### Screening crystals of space group C2 by formation energy

Goal: among 9 crystals of space group C2, one with a formation energy of −0.41 eV/atom, within 0.02 eV/atom. The formation energy is calculated per candidate with PBEsol in GPAW. The mean atomic mass needs no new calculation. Its values for all candidates are:

```
candidate   mean atomic mass (u)
MnCrP8                     35.47
W2Mo4Si3                   92.86
In3Cu5O4                   60.52
Zr2SiGe3                   71.40
Ni2Pt2RhRu                118.59
ZnHg2Te3                  141.56
Ge2SeS3                    53.40
Tl3Cu5O4                   82.91
AlCuBi2P2                  95.07
```

Earlier results for crystals of space group C2 show that those with a higher mean atomic mass mostly have a higher formation energy. This guides the choice of the next candidate.

The search begins with Ni2Pt2RhRu, which gives 0.03 eV/atom.

Since the value is above the target, the next choice is Zr2SiGe3, whose mean atomic mass is lower at 71.40 u. The result is −0.65 eV/atom.

The last two results, joined by a straight line, point to a mean atomic mass near 88.06 u. Running W2Mo4Si3, whose mean atomic mass of 92.86 u is the nearest among those left, gives 0.37 eV/atom.

Drawing a straight line through the last two results gives a mean atomic mass of about 76.45 u for the target. Next, then, is Tl3Cu5O4 (82.91 u), with −0.40 eV/atom.

This crystal is the one that was looked for, and the search ends.